Sought is a crystal among 15 sheets that contain selenium whose electron affinity is 3.984 eV (within 0.060 eV). Candidates are calculated one after the other with PBE, using GPAW. The crystal structures had been relaxed with PBE+D3(BJ) before these calculations.

For reference, band gap is listed below for all candidates, taken from calculations made earlier.

| candidate | form | band gap (eV) |
|---|---|---|
| Ga3InSe2S2 | 2 layers | 1.573 |
| ZrHf3Se8 | 2 layers | 0.347 |
| TiSeS | single layer | 0.469 |
| GeSn2Se6 | single layer | 0.480 |
| ZrSeS | single layer | 0.502 |
| SnSe2 | 4 layers | 0.580 |
| PtSe2 | 2 layers | 0.208 |
| MoSe2 | turned 180°, Se over Mo | 1.107 |
| WMoSe2S2 | single layer | 1.546 |
| Hf3TiSe7S | single layer | 0.377 |
| BiSbSe2I2 | single layer | 1.515 |
| ZrHf3Se4S4 | 2 layers | 0.504 |
| WMoSe4 | 2 layers | 1.148 |
| PtSnSe4 | single layer | 0.887 |
| Sb2Se3 | single layer | 0.854 |

Previous calculations on sheets that contain selenium mostly show a smaller electron affinity for those with a larger band gap. The search was guided accordingly.

For ZrSeS, the first candidate, an electron affinity of 5.222 eV is calculated.

Since the value is too high, a larger band gap is looked for. BiSbSe2I2 (1.515 eV) is chosen and gives 4.466 eV.

The result is above the target. Ga3InSe2S2, whose band gap is larger (1.573 eV), is calculated next, and 3.952 eV is obtained.

With this, the sought crystal is found, and no further candidates were calculated.